# Crystals of the CsCl type that contain rhodium: crystal with a given elastic constant C44

Question: which of the 10 crystals of the CsCl type that contain rhodium has an elastic constant C44 of 90.31 GPa, within 3.00 GPa? The elastic constant C44 is calculated with PET-OMat-S in UPET, one candidate at a time. The table lists the mean nearest-neighbour distance of each candidate as obtained in earlier calculations.

```
candidate  mean nearest-neighbour distance (Å)
CuRh                                      2.57
YRh                                       2.97
ZnRh                                      2.62
ZrRh                                      2.85
RhGe                                      2.67
AlRh                                      2.60
InRh                                      2.80
FeRh                                      2.60
ScRh                                      2.80
MnRh                                      2.62
```

The choice is guided by earlier results for crystals of the CsCl type that contain rhodium, in which those with a larger mean nearest-neighbour distance mostly have a lower elastic constant C44.

The first candidate is YRh. Its elastic constant C44: 34.22 GPa.

Too low. Next candidate, smaller in mean nearest-neighbour distance: InRh (2.80 Å), with 71.25 GPa.

Estimate (straight line, last two results): mean nearest-neighbour distance of 2.71 Å. Remaining candidate closest to it: RhGe, 2.67 Å. Result: 21.44 GPa.

With RhGe, the result moved away from the target. The rule of thumb fails here, so mean nearest-neighbour distance is not the only factor. The search continues. Since the last result is too low, the next candidate has a smaller mean nearest-neighbour distance: CuRh, at 2.57 Å, giving 117.00 GPa.

Too high, so a crystal with a larger mean nearest-neighbour distance is next: MnRh, with mean nearest-neighbour distance 2.62 Å. It gives 91.26 GPa.

This meets the target of 90.31 GPa, so the search ends with this crystal.